## Finding a crystal with a given Young's modulus among crystals that contain silicon

Here it is shown how one of 12 crystals that contain silicon can be found with a Young's modulus within 10 GPa of 116 GPa. Each calculation is made with MACE-MPA-0 in MACE 0.3.16 and covers a single candidate. For each candidate, the volume per atom has been calculated before. The values are as follows.

| candidate | structure | volume per atom (Å³) |
|---|---|---|
| SmZnSi | P4/nmm | 19.989 |
| Si3Ge5Sn2C10 | C2 | 12.509 |
| HfSiSn2O8 | C2 | 21.969 |
| LiTbSi | half-Heusler | 20.452 |
| Si6SnPb | R3m | 24.285 |
| Ti3Cd2Ni3Si | Amm2 | 14.914 |
| Al2SiO5 | Cmcm | 9.483 |
| ZrSi4Ge2SnO16 | Cm | 9.582 |
| TiNbSi2Ge2 | F222 | 15.301 |
| TaPt7Si8 | Pm | 15.380 |
| Mn2Si5 | P4/mmm | 13.604 |
| Si7Sn3 | R3m | 24.663 |

From earlier results it is known that, for crystals that contain silicon, the Young's modulus is mostly lower when the volume per atom is larger. This rule, which is limited to crystals that contain silicon, is followed here.

A value of 346 GPa is obtained for ZrSi4Ge2SnO16, the first candidate. A larger volume per atom should bring the value down, so LiTbSi is chosen, with 20.452 Å³. Its result is 101 GPa. A straight line through the last two results puts the target at a volume per atom of about 19.786 Å³. Of the remaining candidates, SmZnSi comes nearest, with 19.989 Å³, and gives 113 GPa. This crystal is therefore the one that was looked for, and the search is complete.